### Selection of a crystal with a specified elastic constant C13 from crystals of space group R3m

It was to be determined which of 9 crystals of space group R3m has an elastic constant C13 of 30 GPa within 2 GPa. Candidates were calculated one after the other using VASP at the PBE level.

Values of volume per atom from earlier calculations are collected below for all candidates.

```
candidate    volume per atom (Å³)
Al2GaInP4                    22.2
InAlN2                       13.2
BaCeO2F2                     16.9
Zr2Co2BiSb                   19.5
Cu3AuSO                      17.6
Mg4TeSe3                     28.7
Zn4CdSeS4                    21.9
Mg2Zn2HgTe5                  32.9
HgCdSe2                      30.3
```

For crystals of space group R3m, it was found earlier that the elastic constant C13 is mostly lower where the volume per atom is larger. This trend is used in selecting candidates. The search was started with Cu3AuSO. Its elastic constant C13 was found to be 83 GPa. Since the last result was too high, a candidate with a larger volume per atom was taken. For HgCdSe2 (30.3 Å³), 30 GPa was obtained. The target of 30 GPa is thus met within the tolerance, and the search is concluded after two runs.